Goal: a density of 4.508 g/cm³ ± 0.009 g/cm³ for AlB2As3 (P-6m2), by varying the pressure. Calculations: PBE+D3(BJ), GPAW. Only the settings 0, 0.5, 1 and 2 GPa are available for runs.

Start at 0 GPa, which gives 4.324 g/cm³. The value is too low. Since pressure raises the density, the next setting is 0.5 GPa, which gives 4.373 g/cm³.

The last two runs, joined by a straight line, point to about 1.88 GPa. At 2 GPa, the closest available, the result is 4.502 g/cm³. The target of 4.508 g/cm³ is met within the tolerance, and the search stops here.